The aim is a density of 10.30 g/cm³ for Mo (bcc), within 0.01 g/cm³, by changing the pressure. Each setting was calculated with PBE, using VASP 6.6.1. Since the calculations can only be done at 0, 1.5, 3 and 6 GPa, the question really comes down to which of these settings gets closest.

I started at 0 GPa, which gives 10.07 g/cm³. The current result is too low, and pressure raises the density. Putting those two together, the next setting to try was 3 GPa. It gave 10.19 g/cm³. A linear estimate from the last two runs suggests 5.8 GPa. I ran the nearest available setting, 6 GPa, and got 10.30 g/cm³. That is within the tolerance, so the search stops here.

Below are all the runs described above, listed in the order I made them.

| pressure (GPa) | density (g/cm³) |
|---|---|
| 0 | 10.07 |
| 3 | 10.19 |
| 6 | 10.30 |